## CsKTeCl6 (F-43m): choosing the biaxial strain in the (111) plane to reach a target effective hole mass

We want to find the biaxial strain in the (111) plane at which CsKTeCl6 (F-43m) has an effective hole mass of 2.51 mₑ, give or take 0.01 mₑ. The runs use r2SCAN+D3(BJ) in VASP 6.6.1. We took the structures as relaxed with PBE and did not relax them again. Only the settings 0, +1.5, +3 and +4.5 % can be computed, and the search is restricted to these values.

At 0 %, the first calculation gives 2.32 mₑ. Because the first run already sat at the end of the range and came out too low, every remaining setting lies on one side of it. We therefore continued with +3 % and obtained 2.52 mₑ. Since this is within the tolerance, we stop here. For reference, interpolating between runs gives about +2.85 % as the setting for exactly 2.51 mₑ.